This experiment searches 10 crystals that contain silicon for a band gap of 4.22 eV, allowing 0.20 eV either way. Each candidate is calculated separately with HSE06@PBE, using GPAW. Lattice and atomic positions were taken from an earlier relaxation carried out with PBEsol.

The mean atomic mass of each candidate is already known and is listed below.

| candidate | structure | mean atomic mass (u) |
|---|---|---|
| Y2Si2O7 | C2/m | 31.5 |
| YTaSiGeO8 | I-4m2 | 41.5 |
| MgSiO3 | Cm | 20.1 |
| SiGe | Ama2 | 50.4 |
| HfSiO4 | P-6m2 | 45.1 |
| SnSiO4 | P2_12_12 | 35.1 |
| Na2SiO3 | Cmc2_1 | 20.3 |
| MoSiSn | P3_212 | 80.9 |
| LuNbSi2O8 | I-4m2 | 37.7 |
| Si3Ge6Sn | Cm | 63.9 |

The choice of candidates is guided by a trend seen in earlier results for crystals that contain silicon: where the mean atomic mass is higher, the band gap is mostly smaller.

Starting with Si3Ge6Sn, the calculated band gap is 0.69 eV. The value is too low. We move to a lower mean atomic mass and take SnSiO4 (35.1 u), which gives 4.35 eV. This crystal is the one that was looked for, so the search ends here.